The aim is to find the strain along [010] under uniaxial stress at which Al3As2P (Imm2) has a volume per atom of 22.54 Å³, within 0.01 Å³. The runs use PET-OMat-S in UPET 0.3.1. The possible settings are -1.5, -1, -0.5 and 0 %. Values between them were not calculated.

At -1 %, the first result is 22.48 Å³.

The last result was too low. In general, stretching a crystal usually gives it more volume. This led to -0.5 % as the next setting, with a result of 22.54 Å³.

This is within the tolerance, and the search ended.